This search looked for a longitudinal speed of sound of 3.397 km/s, within 0.200 km/s, among 13 crystals of space group P-3m1. The longitudinal speed of sound was computed candidate by candidate with PET-MAD-S 1.6 in UPET.

Each candidate's mean atomic mass was available in advance and is tabulated here.

| candidate | mean atomic mass (u) |
|---|---|
| CaPb2P2 | 103.29 |
| In2AuSb3 | 131.98 |
| Cd6Te5Se | 115.95 |
| V2In4O7 | 51.78 |
| AlIn2SbP2 | 73.39 |
| Al2CdCu | 57.48 |
| Lu2ScAl9 | 53.14 |
| Hf2VN3 | 74.99 |
| Zr4Al2CN | 55.61 |
| YAl2N3 | 30.82 |
| CsTlCl2 | 102.05 |
| HfMoN2 | 75.61 |
| Cd2PbSe2S | 103.67 |

Among crystals of space group P-3m1, a higher mean atomic mass had mostly gone with a lower longitudinal speed of sound in earlier results. The search used this as a guide, within crystals of space group P-3m1 only. Candidate 1, Cd2PbSe2S, gave a longitudinal speed of sound of 3.687 km/s. Above target, so the search moved to a higher mean atomic mass: Cd6Te5Se (115.95 u) gave 3.486 km/s. The search ended with Cd6Te5Se, which gave 3.486 km/s and met the target.